### Searching crystals of space group Cm for a chosen Debye temperature

The goal was to find, among 13 crystals of space group Cm, a crystal with a Debye temperature of 580.7 K, give or take 10.0 K. Candidates were calculated one by one with SevenNet-0 in SevenNet.

The known mean atomic mass of the candidates is shown in the following table.

```
candidate   mean atomic mass (u)
YScAlInN4                     41
AlGa5Sb5P                     85
NbSiC2                        36
Al2In3BP6                     50
Si3Ge3SnC                     54
MgCd4HgS6                     72
Al2In2BP5                     45
YSc2In2N5                     48
Sn4Te3SeS4                    89
TaVCdO6                       49
Hf2Ti3MoN6                    57
Al3Ga4InN8                    37
Sc2TiSiO7                     25
```

Previous calculations on crystals of space group Cm had shown a tendency for the Debye temperature to be lower when the mean atomic mass was higher. That tendency guided which candidate came next. The calculation for MgCd4HgS6, the first candidate, gave 204.5 K. That was too low, so the next candidate had a lower mean atomic mass: NbSiC2, with 36 u. It gave 377.4 K. Since the value was below the target, Sc2TiSiO7 was tried next, with a lower mean atomic mass of 25 u. The result was 576.2 K. The match was close enough to 580.7 K, and the search among the crystals ended with this one.